### Which pressure gives SiC (zinc blende) the wanted lattice parameter a

At what pressure does the lattice parameter a of SiC (zinc blende) come to 4.2659 Å within 0.0040 Å? I determined this with PBEsol calculations in ABINIT 10.8.3. The available runs cover 0, 5, 10 and 15 GPa and nothing in between.

The first run, at 0 GPa, gives 4.3544 Å. At this point the value was too high, and it is known that pressure usually shortens the lattice parameters. Following that, I tried 5 GPa, which gave 4.3231 Å. By a linear estimate from the last two runs, the target lies near 14.1 GPa. I run the closest available setting, 15 GPa, and get 4.2676 Å. That is close enough, so no further runs were needed.